We searched for the thickness of a film with (010) faces that brings the density of states near the Fermi level of VW3 (Cmmm) to 0.92 states/eV per atom within 0.03 states/eV per atom, using r2SCAN in VASP. We can run at 4.4, 6.7, 8.9 and 11.1 Å and at no other setting.

Starting at 4.4 Å, we obtain 1.21 states/eV per atom.

With the first run at an extreme setting and its value too high, the search can only continue to one side. 6.7 Å gives 0.93 states/eV per atom.

The target, 0.92 states/eV per atom, is met within tolerance, and the search ends.